We look for the strain along [11-20] under uniaxial stress at which SrZn2Sb2 (P-3m1) has a density of 5.542 g/cm³. A deviation of up to 0.009 g/cm³ is accepted. Each run is an r2SCAN calculation with VASP 6.6.1. Only the settings -3, -1.5, 0, +1.5 and +3 % are available for runs.

We start at -3 %. The result is 5.717 g/cm³.

The last result is too high. The relevant physics is that stretching a crystal usually lowers its density. -1.5 % lies on the side this suggests. Its result is 5.673 g/cm³.

A linear estimate from the last two points puts the target near +3.0 %. We run +3 %, the closest setting. It gives 5.542 g/cm³.

This matches 5.542 g/cm³ within the tolerance. No further runs are needed.